This section determines, by PBE+D3(BJ) calculations in VASP, the biaxial strain in the (0001) plane that brings the maximum zone-centre phonon frequency without LO shift of WS2 (P6_3/mmc) to 420 cm⁻¹ with a tolerance of 1 cm⁻¹. Only the settings 0, +1.2, +2.4 and +3.6 % are available for these runs.

The search begins at +1.2 %, where the value is 433 cm⁻¹.

Too high so far. A second run, needed to establish the direction, is made at +3.6 % and returns 420 cm⁻¹.

This falls within tolerance, so the search is complete after two runs.